The question: at which pressure does the density of TiH2 (I4/mmm) reach 4.04 g/cm³, within 0.01 g/cm³? Calculations with r2SCAN in the unnamed code answer it. Runs are available only at 0, 2.5, 5 and 7.5 GPa.

The search starts at 0 GPa, which gives 3.89 g/cm³. At this point the value is too low. A known fact helps here: pressure raises the density. It points the search toward 2.5 GPa. The value for 2.5 GPa is 3.95 g/cm³. The value moved toward the target but did not reach it. We continue to 5 GPa, which gives 4.02 g/cm³. Right direction, not yet far enough. The run at 7.5 GPa yields 4.08 g/cm³. 5 GPa and 7.5 GPa are neighbouring settings. The target of 4.04 g/cm³ lies between their results. Neither result is within the tolerance. The closest run is 5 GPa, at 4.02 g/cm³. A straight line between the two results reaches the target at about 5.8 GPa.